### Locating a crystal of a given minimum direct gap among crystals of space group I-42d

We ask which of 13 crystals of space group I-42d has a minimum direct gap of 1.34 eV, within 0.20 eV, and calculate the minimum direct gap one candidate at a time with GLLB-SC in GPAW. A relaxation with HSE06 precedes these calculations and fixes the structures.

The known mean atomic mass of all candidates appears in the table below.

| candidate | mean atomic mass (u) |
|---|---|
| AlCuS2 | 38.7 |
| ZnSnP2 | 61.5 |
| ZnGeP2 | 50.0 |
| MgGeAs2 | 61.7 |
| AgGaS2 | 60.4 |
| GeS2 | 45.6 |
| GaCuTe2 | 97.1 |
| InCuTe2 | 108.4 |
| GaAgTe2 | 108.2 |
| AlCuTe2 | 86.4 |
| AgInTe2 | 119.5 |
| MgPbP2 | 73.4 |
| SnO2 | 50.2 |

Among crystals of space group I-42d, a higher mean atomic mass mostly goes with a smaller minimum direct gap, according to earlier results. The search uses this to pick the next candidate. The first candidate is InCuTe2, and its minimum direct gap comes out as 0.70 eV. The value falls short, so we move to GaCuTe2, with a lower mean atomic mass of 97.1 u. It returns 0.95 eV. A linear estimate from the last two results suggests a mean atomic mass of about 79.5 u. Among those left, MgPbP2 is closest with 73.4 u. Its result is 1.27 eV. That meets the target of 1.34 eV: MgPbP2 gives 1.27 eV, after three runs in total.